Finding the biaxial strain in the (0001) plane that gives WMoN2 (P6_3/mmc) a wanted volume per atom

Question: at what biaxial strain in the (0001) plane is the volume per atom of WMoN2 (P6_3/mmc) equal to 9.97 Å³, within 0.02 Å³? Method: PET-OMat-S calculations with UPET. Keep in mind that runs can be done at -1.5, -0.75, 0, +0.75 and +1.5 % and nowhere in between.

At 0 %, the first result is 10.17 Å³. The value is too high. Since stretching a crystal usually gives it more volume, the next setting to try is -1.5 %, which gives 9.96 Å³. That is close enough to the target of 9.97 Å³, and we are done after two runs.